Which share of Ge replaced by C gives Si3Ge3N8 (Pm) a formation energy of −0.4413 eV/atom? The tolerance is 0.0300 eV/atom. Runs with PBEsol in GPAW settle this. Only the settings 0, 33.3, 66.7 and 100 % are available for runs.

Starting at 100 % gives a value of −0.0603 eV/atom.

The opening run used the extreme setting at one end. Its value lay above the target. The remaining candidates all lie on one side of it. Of these, 66.7 % comes next. It yields −0.2893 eV/atom.

A linear estimate from the last two runs puts the target near 45 %. The run is made at 33.3 %, the closest setting. The result is −0.4441 eV/atom.

The tolerance is met. The search is complete after three runs.